# Finding the share of Ga replaced by In that gives GaAlP2 (R3m) the lattice parameter a we want

Here is how I looked for the share of Ga replaced by In that brings the lattice parameter a of GaAlP2 (R3m) to 3.99 Å, within 0.01 Å. All runs used PBE in VASP. The setup allows runs at 0, 33.3, 66.7 and 100 %, but not at any other setting.

First I tried 33.3 % and got 3.94 Å. Since the value was too low and a single run gives no direction, I tried 100 % next and got 4.05 Å. A linear estimate from the last two runs gives about 64 %. Running at 66.7 %, the nearest setting available, gave 4.00 Å. That was close enough, so the search ended after three runs.